From 11 crystals of two elements, a crystal is to be identified whose bulk modulus is 77.32 GPa, within 4.00 GPa. The bulk modulus is obtained one candidate at a time from PW91 calculations in GPAW 26.7.0. Earlier calculations give the following values of formation energy for the candidates.

| candidate | structure | formation energy (eV/atom) |
|---|---|---|
| InSb | zinc blende | −0.14 |
| BN | wurtzite | −1.20 |
| GaSb | zinc blende | −0.18 |
| GaP | zinc blende | −0.42 |
| AlSb | wurtzite | −0.21 |
| LuAl3 | Cu3Au type | −0.42 |
| Al3Rh | Cu3Au type | −0.48 |
| AlAs | zinc blende | −0.53 |
| AlSb | zinc blende | −0.22 |
| MgO | rock salt | −2.76 |
| ZnSe | zinc blende | −0.73 |

Among crystals of two elements, the bulk modulus has in earlier results mostly fallen as the formation energy rises, and the search is guided accordingly. The first crystal calculated is Al3Rh, with a result of 134.00 GPa. As the value exceeds the target, the next candidate should have a higher formation energy. This is GaSb, at −0.18 eV/atom, which gives 46.00 GPa. A straight line through the last two results puts the target at a formation energy of about −0.29 eV/atom. Of the crystals left, AlSb (zinc blende) comes nearest, with −0.22 eV/atom. It gives 50.25 GPa. The result lies below the target. The next choice is therefore GaP, whose formation energy of −0.42 eV/atom is lower. Its result is 79.34 GPa. As this agrees with the target value of 77.32 GPa within the tolerance, this crystal is the one sought.